At which shear strain between [001] and [010] the mean nearest-neighbour distance of TaNbP2 (Pmm2) reaches 2.45 Å, within 0.01 Å, is determined below by a series of PBEsol calculations in Quantum ESPRESSO 7.5. The available runs are restricted to the settings 0, +1.8, +3.6 and +5.4 %.

At +1.8 %, the first run yields 2.50 Å.

This is above the target, and a single run does not show in which direction to move. A second run is therefore made at +5.4 %. It gives 2.46 Å. This meets the target within the tolerance, and the search is concluded.